We search for the strain along [111] under uniaxial stress that sets the mean nearest-neighbour distance of TaC (rock salt) to 2.219 Å within 0.001 Å. Each run uses HSE06 in the unnamed plane-wave code. Calculations are available only at -1.5, 0, +1.5 and +3 %.

At 0 %, the first calculation yields 2.225 Å. The current result is too high. It is known that stretching a crystal usually moves its atoms apart. This points to -1.5 %, which yields 2.219 Å. The search is complete after two runs, as this result lies within the tolerance.